# Searching among crystals of three elements for a crystal with a target minimum direct gap

This experiment searches 12 crystals of three elements for a minimum direct gap of 7.631 eV, allowing 0.300 eV either way. Each candidate is calculated separately with HSE03, using VASP. Lattice and atomic positions were taken from an earlier relaxation carried out with r2SCAN. The following table lists the candidates with their mean atomic mass, which is known beforehand.

| candidate | structure | mean atomic mass (u) |
|---|---|---|
| In2SbP | P-4m2 | 95.59 |
| Sr3WO6 | R-3 | 54.27 |
| LuPO4 | I4_1/amd | 44.99 |
| ZnCdO2 | Pmn2_1 | 52.45 |
| Ca3WO6 | R-3 | 40.01 |
| K2GeF6 | P-3m1 | 29.42 |
| BeSO4 | F-43m | 17.51 |
| AlSiP3 | Pnma | 29.60 |
| K2SnI6 | P4/mnc | 106.48 |
| BiVO4 | I4_1/a | 53.99 |
| CuInS2 | I-42d | 60.62 |
| ScGaO3 | Cm | 32.54 |

In earlier results for crystals of three elements, those with a higher mean atomic mass mostly had a smaller minimum direct gap. This trend is used to decide which candidate to try next. AlSiP3 is calculated first, and its minimum direct gap is 1.725 eV. The result lies below the target, which points to a lower mean atomic mass. The next candidate is BeSO4, with 17.51 u, and it gives 7.624 eV. The deviation is within the tolerance. The crystal sought has therefore been found after two runs.